This search varies the pressure for NbBr2Cl2 (Cm) until its lattice parameter b comes within 0.0100 Å of 6.7371 Å. Each run uses PET-OMat-S+D3(BJ) in UPET. Runs are possible only at 0, 1.5, 3 and 6 GPa.

At 3 GPa, the first result is 6.8686 Å.

The current result is too high. It is known that pressure usually shortens the lattice parameters. This points to 6 GPa, which gives 6.7403 Å. With this result inside the tolerance, the search ends. It takes two runs in all.